The aim is to find, among 16 crystals of four elements, a crystal whose band gap is 1.747 eV within 0.090 eV. We calculate one candidate after another, using LDA in the unnamed plane-wave code.

Earlier calculations provide the formation energy of every candidate. We collect them in the following table.

| candidate | formation energy (eV/atom) |
|---|---|
| ZnGa2SiO6 (I4/m) | -1.87 |
| SrSn2PbO6 (P4/mmm) | -2.09 |
| La2YScO6 (Cm) | -3.73 |
| Al3InP2N2 (R3m) | -0.58 |
| PtIr4RuSi6 (I-42m) | -0.35 |
| ZnIn2SiO6 (I4/m) | -1.98 |
| ZrTi2VSi4 (Pmmm) | -0.53 |
| GaAsTeSe2 (R3m) | -0.25 |
| Ba2TiRuO6 (P4/mmm) | -2.86 |
| SrCaPb2O6 (I-42m) | -1.98 |
| Mg3Cd5Te6Se2 (R3m) | -0.59 |
| SiGe2SnO8 (C2/m) | -2.24 |
| SiGeSn2O8 (Immm) | -2.19 |
| Y3GaInN5 (R3m) | -1.24 |
| ReW2MoS8 (P-6m2) | -0.90 |
| TaPb2BiO6 (I4/m) | -1.96 |

For crystals of four elements, earlier results suggest that the band gap is mostly smaller where the formation energy is higher. We let this guide the search. We start with PtIr4RuSi6, which gives 0.000 eV. That is too low, so next comes a crystal with a lower formation energy: SrSn2PbO6, whose formation energy is -2.09 eV/atom. It gives 1.706 eV. This crystal meets the target of 1.747 eV within the tolerance, which ends the search after two runs.